Finding the biaxial strain in the (001) plane that gives AlInSbAs (Pmm2) a target in-plane stress

An in-plane stress of 0.4 GPa, within 0.1 GPa, is targeted for AlInSbAs (Pmm2) by varying the biaxial strain in the (001) plane. All runs were made in VASP 6.6.1 with PBE. Only a fixed set of settings can be used for the runs, namely -1, -0.5, +0.5 and +1 %.

The first run, at -0.5 %, gives -0.4 GPa. The value so far is too low. Since more stretching needs more tensile stress, the next run uses +0.5 %, which gives 0.4 GPa. With this, the tolerance is satisfied and the search was stopped.